### The minimum direct gap of CaSiO3 (cubic perovskite) as a function of pressure

At which pressure does the minimum direct gap of CaSiO3 (cubic perovskite) come to 4.84 eV, within 0.03 eV? We answer this with calculations using AM05 in SIESTA 5.4.2. Calculations were possible only at 0, 3, 6 and 9 GPa.

Starting with 0 GPa, we get 4.64 eV.

Our first run used the outermost setting there is, and the value it gave is too low. That leaves just one side to explore, so we move on to 6 GPa, which yields 5.04 eV.

A linear estimate from the last two runs puts the target near 3.0 GPa, so we run at 3 GPa, the closest setting available, and get 4.85 eV.

That is close enough to the target of 4.84 eV, and the search stops after three runs.